Among 11 crystals of space group P2_1/m, a crystal with a band gap on the k-point mesh of 2.43 eV, to within 0.10 eV, was sought. Candidates were calculated one after another with PBE+U, using VASP. Zero stands for any gap under 0.1 eV.

Previously calculated values of the formation energy for the candidates were as follows.

| candidate | formation energy (eV/atom) |
|---|---|
| BaVF7 | -3.273 |
| Ba2MnFeF8 | -3.471 |
| VMn2CrO6 | -2.188 |
| K2MnFeF6 | -2.924 |
| Cs2Fe2Te2O7 | -1.651 |
| CrReO3F2 | -2.293 |
| Fe2P3O10 | -2.399 |
| VNiP2O8 | -2.413 |
| Ca2NbFeO6 | -2.940 |
| YVFeO4 | -2.734 |
| Na4Li2NiO4 | -1.537 |

For crystals of space group P2_1/m, previous results indicated that the formation energy and the band gap on the k-point mesh mostly moved in opposite directions, those with a higher formation energy having a smaller band gap on the k-point mesh. This informed the selection.

CrReO3F2 was calculated first, and its band gap on the k-point mesh was found to be 0.00 eV. As the value fell short of the target, the next candidate was Ba2MnFeF8, whose formation energy was lower at -3.471 eV/atom. The result was 3.34 eV. A linear estimate based on the last two results gave a formation energy of about -3.150 eV/atom. The candidate BaVF7, with -3.273 eV/atom, was closest and resulted in 2.47 eV. This crystal satisfied the requirement of 2.43 eV, and the search closed after three runs.